We want the formation energy of GaSe (single layer) to come to −0.53 eV/atom, give or take 0.01 eV/atom, by changing the share of Ga replaced by In. Each run is a calculation with PBEsol in VASP 6.6.1. Only the following settings are available for runs: 0, 33.3, 66.7, 83.3 and 100 %.

We begin at 83.3 % and obtain −0.45 eV/atom.

We are above the target and do not yet know in which direction the value falls, so a second run is made at 66.7 %. It yields −0.47 eV/atom.

Still short of the target, we go on in the same direction to 33.3 %, which yields −0.49 eV/atom.

The change was in the right direction but too small. Going further, to 0 %, we find −0.53 eV/atom.

The value falls within the tolerance, so no further runs are needed. In all, the search took four runs.